Finding the biaxial strain in the (001) plane that gives NaLuO2 (I4_1/amd) the wanted volume per atom

So here's the problem: for NaLuO2 (I4_1/amd), what biaxial strain in the (001) plane gives a volume per atom of 12.916 Å³, to within 0.020 Å³? We'll work it out with PBE calculations in VASP 6.6.1. We can only run the calculation at a fixed set of settings, namely 0, +0.75, +1.5 and +2.25 %.

At +1.5 %, the first calculation comes out at 13.108 Å³. The current value is too high. It is known that stretching a crystal usually gives it more volume. Following that, the next setting is 0 %, with a result of 12.902 Å³. So the result falls within the tolerance, and the search is finished after two runs.